Screening crystals of three elements by maximum zone-centre phonon frequency without LO shift

Goal: among 9 crystals of three elements, one with a maximum zone-centre phonon frequency without LO shift of 150.0 cm⁻¹, within 20.0 cm⁻¹. Candidates run one by one with PET-MAD-S 1.6 in UPET 0.3.1.

Known mean atomic mass of the candidates:

| candidate | mean atomic mass (u) |
|---|---|
| ScInN2 (I-42d) | 46.95 |
| Zr3HfO8 (C222) | 48.35 |
| BaSnO3 (cubic perovskite) | 60.81 |
| InIrP (half-Heusler) | 112.67 |
| AlGaSe3 (C2/m) | 66.72 |
| LiCdPd2 (Heusler) | 83.05 |
| TiTaC2 (P4/mmm) | 63.21 |
| CuAg2Sn (Heusler) | 99.50 |
| PdPtTe4 (P2_1/c) | 135.32 |

In earlier results for crystals of three elements, the maximum zone-centre phonon frequency without LO shift is mostly lower when the mean atomic mass is higher. This is used to pick candidates. Run 1 is BaSnO3, with maximum zone-centre phonon frequency without LO shift at 608.4 cm⁻¹. This is too high, so a crystal with a higher mean atomic mass is taken next: InIrP, whose mean atomic mass is 112.67 u. It gives 200.4 cm⁻¹. To bring the result down, PdPtTe4 was tried, having a higher mean atomic mass of 135.32 u. It gives 150.6 cm⁻¹. This is the crystal sought, found after three runs.